### Screening crystals of space group Ima2 for a target shear modulus

Target: a shear modulus of 56 GPa, within 4 GPa, among 10 crystals of space group Ima2. Each candidate is calculated in turn using PBEsol in the unnamed code.

Below is the formation energy of each candidate, taken from earlier calculations.

| candidate | formation energy (eV/atom) |
|---|---|
| HfNbSi | -0.7229 |
| InCuSe2 | -0.3796 |
| ZrTaSi | -0.6960 |
| GaBP2 | -0.1823 |
| HfTaSi | -0.6916 |
| CoSnPb | 0.0852 |
| HfMoSi | -0.5884 |
| TiSiC2 | -0.0592 |
| ThLaZn | -0.1114 |
| HfWSi | -0.4764 |

Earlier results for crystals of space group Ima2 show that those with a higher formation energy mostly have a lower shear modulus, which guides the choice.

First comes InCuSe2. Its shear modulus is 21 GPa. That is too low. The next candidate has a lower formation energy: HfNbSi (-0.7229 eV/atom), which gives 118 GPa. By a linear estimate, the target corresponds to a formation energy of about -0.5035 eV/atom. Of the remaining candidates, HfWSi is closest at -0.4764 eV/atom. Its result is 114 GPa. Search closed without a match. On the results so far and the rule guiding the search, the wanted crystal should have a formation energy between -0.4764 eV/atom and -0.3796 eV/atom, but none of the untried candidates falls within that range. The nearest result was that of InCuSe2, at 21 GPa.